Tuning the volume per atom of Ta3NbP4 (Pm) by strain along [100] under uniaxial stress

I need the strain along [100] under uniaxial stress at which Ta3NbP4 (Pm) has a volume per atom of 16.394 Å³, with a tolerance of 0.010 Å³. To find it I ran PBE calculations in VASP at several settings. The settings open to me are -2.4, -1.2, 0, +1.2 and +2.4 %. Nothing in between can be run.

The first run, at 0 %, gives 16.276 Å³. The value so far is too low. Since stretching a crystal usually gives it more volume, I moved to +2.4 %, which gave 16.398 Å³. The result is within tolerance of the target, so no further runs are needed. Total: two runs. If I interpolate between the runs, 16.394 Å³ itself would fall at about +2.32 %.